Goal of this workflow: a longitudinal speed of sound of 3.69 km/s (within 0.05 km/s) for HgTe (zinc blende), reached by adjusting the share of Hg replaced by Mg. Each run is a PBEsol calculation in VASP. Calculations are possible at 0, 25, 50, 75 and 100 %, and at no other settings.

Running at 25 % first, we obtain 2.88 km/s.

This is too low. To find out which way the value moves, we make a second run at 0 % and get 2.78 km/s.

The last step went the wrong way, so we turn around and try 75 %, on the other side. It gives 3.33 km/s.

Still short of the target after a step in the right direction. At 100 %, further along, the value is 3.71 km/s.

Since the value is within the tolerance, the workflow stops at this point.

An interpolation between the calculated points puts exactly 3.69 km/s at around 98.7 %.